Searching crystals of space group Pmm2 that contain silicon for a wanted value of formation energy

We searched among 8 crystals of space group Pmm2 that contain silicon for one with a formation energy of -0.538 eV/atom, within 0.010 eV/atom, calculating the formation energy of one candidate at a time with rSCAN in VASP. Earlier calculations had given the volume per atom for every candidate. These values are collected in the following table.

| candidate | volume per atom (Å³) |
|---|---|
| PtIrSi2 | 14.049 |
| ZrTi2TaSi8 | 14.953 |
| Si3GeSn4 | 27.581 |
| TaVSiGe | 15.109 |
| NiIrSi2 | 12.549 |
| ZrTi2NbSi8 | 15.004 |
| TiVSiGe | 14.514 |
| ZrTi2VSi8 | 14.491 |

Earlier data on crystals of space group Pmm2 that contain silicon showed a larger volume per atom mostly paired with a higher formation energy. The next candidate was chosen with this in mind.

The search started with ZrTi2VSi8. Its formation energy was -0.494 eV/atom. Being too high, the result led to the choice of PtIrSi2, a crystal with a smaller volume per atom of 14.049 Å³, which yielded -0.546 eV/atom. With the value inside the tolerance around the target of -0.538 eV/atom, this crystal was the answer, found after two runs.